We want to find which of 10 films with (11-20) faces has a surface energy of 1.33 J/m², within 0.07 J/m². We calculate the surface energy for one candidate at a time with SevenNet-0+D3(BJ) in SevenNet 0.13.0. Each candidate's mean nearest-neighbour distance is known from earlier calculations. The values are as follows.

```
candidate        crystal structure   film  mean nearest-neighbour distance (Å)
ZnSiN2(11-20)                 R-3m  8.5 Å                                1.854
ScCuS2(11-20)                 P3m1  5.6 Å                                2.299
GaIn4P5(11-20)                 R3m  8.3 Å                                2.468
KBrO3(11-20)                   R3m  5.9 Å                                1.893
InGaZnO4(11-20)                R3m  5.0 Å                                1.949
Cs2O(11-20)                   R-3m  6.2 Å                                2.585
La3YO6(11-20)                 P3m1  3.8 Å                                2.208
LiAlO2(11-20)                 R-3m  7.0 Å                                1.879
BaCaS2(11-20)                 R-3m  6.3 Å                                2.874
InCuO2(11-20)             P6_3/mmc  6.6 Å                                1.905
```

For films with (11-20) faces, earlier results link a larger mean nearest-neighbour distance to a lower surface energy in most cases, and this guides the choice.

We begin the search with Cs2O(11-20). Its surface energy comes out as 0.33 J/m².

With the result below the target, we turn to a smaller mean nearest-neighbour distance. The candidate InGaZnO4(11-20) has a mean nearest-neighbour distance of 1.949 Å and gives 1.31 J/m².

The search stops here, after two runs, because this crystal meets the target closely enough.